# Matching a target formation energy within a set of crystals of space group Pmmm

Suppose we need a crystal with a formation energy of −1.794 eV/atom, within 0.020 eV/atom, and we have 12 crystals of space group Pmmm to choose from. The formation energy is calculated with PBE in SIESTA, one candidate at a time. The table below gives the mean atomic mass of each candidate, a value we already know before the search begins.

```
candidate   mean atomic mass (u)
Ni2PdPt                   104.72
Ti3TaSi4                   54.61
InNiAu2                   141.86
Ti2SiGe                    49.11
Ti2TaPtSi4                 73.01
MnFeNiCu                   58.26
MgCoO2                     28.81
Zr2HfNbSi4                 70.77
Al6Cu5Pt                   56.23
Ti3VSi4                    38.36
Zr2TiVSi4                  49.20
Co2Ni4PdPt                 81.77
```

Earlier work on crystals of space group Pmmm shows a trend that helps here, since a higher mean atomic mass tends to come with a higher formation energy. Following this trend, we can pick the next candidate more sensibly.

The first candidate is InNiAu2, and the calculation gives a formation energy of −0.004 eV/atom. This is too high, so we next try a crystal with a lower mean atomic mass: MgCoO2, whose mean atomic mass is 28.81 u. It gives −1.792 eV/atom. This crystal therefore meets the target of −1.794 eV/atom within the tolerance, and the search stops after two runs.